Which of 11 crystals that contain aluminium has an estimated Vickers hardness of 4.5 GPa, within 0.4 GPa? The estimated Vickers hardness is calculated with AM05 in SIESTA, one candidate at a time.

Values of the bulk modulus for all candidates come from earlier calculations and are shown here.

```
candidate     structure  bulk modulus (GPa)
AlN            wurtzite                 199
AlP         zinc blende                  84
AlGaIn2Sb4        P-42m                  40
AlSb           wurtzite                  53
AlGaIn2As4        P-42m                  61
AlGaInAs3          P3m1                  63
GaAlSb2             R3m                  52
Al2SbP            P-4m2                  65
AlB3P4            P-43m                 135
GaAlAs2             R3m                  70
Al4AsP3           P-4m2                  80
```

The search is guided by earlier results for crystals that contain aluminium, in which those with a higher bulk modulus mostly also have a higher estimated Vickers hardness.

1. Starting with AlN, the calculation gives 18.0 GPa.
2. With the value too high, a candidate with a lower bulk modulus follows. GaAlAs2, whose bulk modulus is 70 GPa, gives 6.3 GPa.
3. A straight line through the last two results puts the target at a bulk modulus of about 50 GPa. Of the candidates left, GaAlSb2 comes nearest (52 GPa), and it gives 4.7 GPa.

This matches the target of 4.5 GPa, so the search stops with this crystal.